The question was which of these 10 crystals of space group C2 has a formation energy of −0.4985 eV/atom, give or take 0.0800 eV/atom. I ran the candidates one by one with SevenNet-0 in SevenNet. The table lists the mean atomic mass of each candidate. These values were known beforehand.

```
candidate    mean atomic mass (u)
Ge2Se3S                        69
ZrHf5S2                       131
Al3GaIn6P10                    57
Si2GeO6                        25
Si2SnCO8                       26
Al2Ga3InSb6                    92
Li2Ga2TeO3                     41
Ni2Pt2RhRu                    119
HfNbN2                         75
Ge2SnO6                        40
```

Earlier results for crystals of space group C2 show that those with a higher mean atomic mass mostly have a higher formation energy. I used that to pick the next candidate.

1. First up was Al2Ga3InSb6. The result was 0.0508 eV/atom.
2. The result was above the target. So I went to a lower mean atomic mass and chose Ge2Se3S (69 u). That gave −0.2872 eV/atom.
3. A linear estimate from the last two results points to a mean atomic mass near 55 u. The closest remaining candidate is Al3GaIn6P10 (57 u). The result was −0.3516 eV/atom.
4. A straight line through the two latest results hits the target at a mean atomic mass of about 30 u. The best match left is Si2SnCO8, at 26 u, and it gave −1.9486 eV/atom.
5. That is too low, so I picked a crystal with a higher mean atomic mass: Li2Ga2TeO3, at 41 u. It gave −1.5665 eV/atom.

The search came up empty after five runs. For a target of −0.4985 eV/atom, the results and the search rule say the mean atomic mass should lie between 41 u and 57 u. No untried candidate does. Al3GaIn6P10 was the closest, at −0.3516 eV/atom.